This memo sets out a search for the strain along [1-100] under uniaxial stress giving Sc2GaInO6 (R3) a mean nearest-neighbour distance of 2.0124 Å within 0.0004 Å, using PBEsol calculations in the unnamed code. For this study, calculations are possible at -1.5, 0, +1.5 and +3 % and at no other setting.

At +1.5 % the result is 2.0198 Å. With the current result too high, the search moves to 0 %, because stretching a crystal usually moves its atoms apart. The new value is 2.0189 Å.

The last step went the right way but not far enough, so the next run was at −1.5 %. It gives 2.0125 Å. That is close enough to the target, and the search stops at this point.